The question to be answered is at which biaxial strain in the (0001) plane the minimum direct gap of ZnSiN2 (R3m) reaches 3.00 eV, within 0.02 eV. It is answered by calculations with PBE0@PBE in GPAW 26.7.0. The calculations were performed on structures previously relaxed with PBEsol. Calculations can be carried out at the following settings only: -2.4, -1.2, 0, +1.2 and +2.4 %.

The search is begun at 0 %, where 2.90 eV is found. The value falls short of the target, but one run does not show which way to go. A further run at +2.4 % is made, and 2.64 eV is obtained. If the last two points are joined by a straight line, the target is met at roughly -0.9 %. At -1.2 %, the nearest setting that can be used, the result is 3.00 eV. The result agrees with the target within the tolerance, so the search is stopped after three runs.